### Search for the biaxial strain in the (001) plane that gives HfGeO4 (I4_1/a) a target minimum direct gap

The search concerns HfGeO4 (I4_1/a): which biaxial strain in the (001) plane gives a minimum direct gap of 4.33 eV, within 0.03 eV? It is carried out with PBEsol in the unnamed code. Runs can be performed at the following settings only: -1.2, 0, +1.2 and +2.4 %.

At +1.2 %, the first result is 4.10 eV. Too low. Since one run does not show which way to go, −1.2 % is tried next and gives 4.42 eV. A straight line through the last two runs reaches the target at about −0.5 %. The nearest available setting, 0 %, gives 4.28 eV. No available setting satisfies the tolerance. −1.2 % and 0 % are neighbours whose results enclose 4.33 eV, but neither is close enough. 0 % is the closest, with 4.28 eV. Linear interpolation between them gives about −0.4 %.